### Matching a target ionisation energy within films with (001) faces

The question is which of 13 films with (001) faces reaches an ionisation energy of 8.2 eV, within 0.2 eV. Each candidate is calculated in turn, with HSE06 in Quantum ESPRESSO. These calculations start from structures relaxed with another method, r2SCAN.

Table: band gap for each candidate, from earlier calculations.

| candidate | crystal structure | film | band gap (eV) |
|---|---|---|---|
| SrS(001) | rock salt | 12.0 Å | 3.55 |
| CaSO4(001) | Cmcm | 14.0 Å | 7.23 |
| CdCl2(001) | Pnnm | 9.7 Å | 3.61 |
| CsAgCl2(001) | Cmcm | 8.3 Å | 4.14 |
| CaMoO4(001) | I4_1/a | 8.5 Å | 4.83 |
| NaHS(001) | P2_1/m | 11.6 Å | 4.31 |
| LiScO2(001) | P4_12_12 | 6.6 Å | 4.51 |
| ZrTiO4(001) | P2_1 | 10.2 Å | 3.60 |
| TiO2(001) | Pbcn | 7.3 Å | 3.64 |
| CaCl2(001) | Pnnm | 10.3 Å | 6.21 |
| MgNb2S4(001) | Pnnm | 8.4 Å | 0.56 |
| SiO2(001) | rutile | 12.1 Å | 4.43 |
| BaO(001) | rock salt | 8.4 Å | 2.94 |

Among films with (001) faces, a larger band gap mostly goes with a higher ionisation energy, according to earlier results. We use this to choose the next candidate. First candidate: NaHS(001). Its ionisation energy comes out at 5.9 eV. Too low. So the next candidate has a larger band gap. This is CaSO4(001), at 7.23 eV. Result: 8.4 eV. This crystal meets the target. The search is complete.